# Strain along [100] under uniaxial stress and the transverse strain of Sn2SeS3 (Imm2)

This search looked for the strain along [100] under uniaxial stress that brought the transverse strain of Sn2SeS3 (Imm2) to -0.364 %, within 0.050 %, using PBEsol calculations in GPAW. Only -2.4, -1.2, +1.2 and +2.4 % were available as settings for the runs.

The search began at -1.2 %, which gave 0.277 %. The last value was too high. The next setting, +1.2 %, was taken from the side indicated by the fact that a crystal that is stretched in one direction usually shrinks across it, and the run gave -0.260 %. Continuing the same way, the next run was made at +2.4 %, giving -0.533 %. The search closed with no setting inside the tolerance. The results for +1.2 % and +2.4 %, two neighbouring settings, lay on either side of -0.364 %. Of these, +1.2 % was closer, giving -0.260 %. A linear estimate put the target at roughly +1.7 %.